The question is at which strain along [110] under uniaxial stress the minimum direct gap of Ba2ZrSnO6 (P4/mmm) reaches 4.04 eV, to within 0.02 eV. Calculations with VASP 6.6.1 at the revTPSS level are used to answer it. The calculations start from structures that had been relaxed with PBEsol. Calculations are, however, available only at -2, -1, 0, +1 and +2 %, so the answer must be drawn from these settings alone.

At 0 %, the calculation yields 3.86 eV. To learn how the value responds, a second calculation is carried out at +1 %, the first having come out too low. It yields 3.79 eV.

Taking the last two results to lie on a straight line gives an estimate of about -2.6 %, and the run is made at the nearest available setting, -2 %. It gives 4.03 eV. As this is within the tolerance of the target, the search is complete, having required three runs in all.